Controlling the volume per atom of NiPt5Si2Ge2 (Cm) through the biaxial strain in the (001) plane

Which biaxial strain in the (001) plane brings the volume per atom of NiPt5Si2Ge2 (Cm) to 14.313 Å³, within 0.020 Å³, was established by successive LDA calculations with Quantum ESPRESSO 7.5. Only the settings -3, -2, -1 and 0 % can be examined, as the runs are restricted to these values.

The value obtained at 0 %, the starting point, is 14.590 Å³. It is known that stretching a crystal usually gives it more volume. As the result so far was too high, the search continued with -1 %, yielding 14.442 Å³. According to a linear estimate from the last two runs, the target lies near -1.9 %. At -2 %, the nearest setting available, the calculation yields 14.299 Å³. That result falls within the tolerance, which brought the search to an end.